Which of 11 crystals of space group I4_1/a that contain oxygen reaches a density of 7.266 g/cm³, within 0.200 g/cm³? To answer this, the density is computed with PBE in Quantum ESPRESSO for one candidate at a time. The following table lists the known mean atomic mass of each candidate.

| candidate | mean atomic mass (u) |
|---|---|
| KCoO4 | 27 |
| KMoO4 | 33 |
| HfSnO4 | 60 |
| YCrO4 | 34 |
| ScTaO4 | 48 |
| CaWO4 | 48 |
| HfSiO4 | 45 |
| KRuO4 | 34 |
| BaWO4 | 64 |
| ZrSiO4 | 31 |
| HfGeO4 | 53 |

Among crystals of space group I4_1/a that contain oxygen, earlier results show that those with a higher mean atomic mass mostly have a higher density. This guides the choice of the next candidate. Starting the search, KMoO4 is calculated first and gives 3.204 g/cm³. With the last result too low, HfSnO4 is chosen next for its higher mean atomic mass of 60 u. Its calculation gives 8.598 g/cm³. Following a straight line through the previous two results, the target should lie at a mean atomic mass near 53 u. Of the crystals not yet calculated, HfGeO4 (53 u) is closest, giving 8.208 g/cm³. With the last result too high, ScTaO4 is chosen next for its lower mean atomic mass of 48 u. Its calculation gives 7.186 g/cm³. Since the result lies within the tolerance around the target of 7.266 g/cm³, this crystal is the one sought, and the search is complete.